The strain along [0001] under uniaxial stress is sought at which the band gap of Mg4SiGeO8 (P3m1) comes to 4.85 eV, to within 0.01 eV. Runs use r2SCAN with VASP. Calculations are available only at -1.6, -0.8, 0, +0.8 and +1.6 %.

A first calculation at -0.8 % yields 4.80 eV. Below target, direction unknown: a run at -1.6 % gives 4.85 eV. The result lies within the tolerance, and the search stops here.